Here we search for the pressure that gives HfTiPb2O6 (P4/mmm) a minimum direct gap of 1.52 eV, with a tolerance of 0.01 eV, by running PBEsol calculations in VASP. Runs are available at 0, 5, 10, 15 and 20 GPa and at no other settings.

The first run, at 0 GPa, gives 1.61 eV. The value from the first run, made at the end of the range, is too high. The remaining settings all lie on one side, so 5 GPa comes next. It yields 1.59 eV. Drawing a straight line through the last two results, we expect the target near 22.5 GPa. We run at 20 GPa, the closest setting we can use, and get 1.51 eV. This result is close enough to the target, so the search stops after three runs.